Which of 9 elemental crystals has an estimated Vickers hardness of 85.5 GPa, within 3.0 GPa? The estimated Vickers hardness is calculated with SCC-DFTB in DFTB+ 25.1, one candidate at a time.

The bulk modulus of each candidate is known from earlier calculations and is listed below.

```
candidate      bulk modulus (GPa)
Si (diamond)                 97.7
Si (Cmcm)                    85.1
C (R-3)                     510.8
Si (R-3)                    100.1
C (Ia-3)                    542.5
C (P4_32_12)                464.5
Si (P6_3/mmc)                97.9
Si (C2/m)                    89.9
C (P6_3/mmc)                531.3
```

As a guide, earlier data on elemental crystals show that the estimated Vickers hardness is mostly higher for those whose bulk modulus is higher. The search starts with Si (R-3), which gives 9.4 GPa. With the result too low, the search turns to a higher bulk modulus. C (P6_3/mmc), with 531.3 GPa, gives 85.7 GPa. This crystal therefore meets the criterion, and the search stops after two runs.